This section finds, by LDA calculations in VASP, the biaxial strain in the (0001) plane at which the mean nearest-neighbour distance of AlGaIn4As6 (P3m1) comes within 0.0010 Å of 2.5391 Å. Calculations are available only at 0, +0.8, +1.6 and +2.4 %.

The first run, at 0 %, gives 2.5226 Å.

The result is too low. The next setting, +0.8 %, was taken on the side indicated by the fact that stretching a crystal usually moves its atoms apart. It gave 2.5308 Å.

The straight line through the previous two results meets the target at roughly +1.61 %, so the next run is at +1.6 %, the closest setting available. It gives 2.5386 Å.

The deviation from the target 2.5391 Å is within the tolerance, so the search stops here.